This example searches 10 crystals of four elements for a minimum direct gap of 2.5 eV, within 0.1 eV. Using VASP with HSE06, we calculate the candidates one by one. The crystal structures were relaxed beforehand with r2SCAN, a different method from the one used for these values.

The mean atomic mass is already known for every candidate and is listed in the table below.

```
candidate           mean atomic mass (u)
LaSc4InN6 (C2/m)                      43
AlGaIn2As4 (Cm)                       78
Cs3K2AgSb2 (R-3m)                    104
ZnAu2SiS4 (Pmn2_1)                    77
La2MgTiO6 (P4/mmm)                    45
KLaTi2O6 (I-42m)                      37
AlCd2AgSe4 (I-42m)                    84
BaCaTi2O6 (Amm2)                      37
AlGaIn2O6 (P-6m2)                     42
Zr2TiGeO8 (I-4)                       36
```

Among crystals of four elements, earlier results show a general pattern: where the mean atomic mass is higher, the minimum direct gap is mostly smaller. This helps guide the search.

Our first choice is AlCd2AgSe4, and its minimum direct gap turns out to be 1.8 eV. Below the target: a lower mean atomic mass is needed, and ZnAu2SiS4, at 77 u, gives 2.6 eV. With this result the search ends: this crystal is the one that was looked for.